Target: a band gap of 2.26 eV for Al2B3N5 (R3m), within 0.02 eV. Variable: strain along [0001] under uniaxial stress. Method: PBEsol in Quantum ESPRESSO 7.5. Runs are available only at -1.5, 0, +1.5 and +3 %.

First run, at 0 %: 2.57 eV.

The value is too high, and one run does not show the direction. A second run at −1.5 % gives 2.72 eV.

The last two runs, joined by a straight line, put the target near +3.1 %. The run at +3 %, the closest setting available, gives 2.26 eV.

This is within tolerance. The search ends.

The table gives every run in chronological order.

```
strain (%)  band gap (eV)
0                    2.57
−1.5                 2.72
3                    2.26
```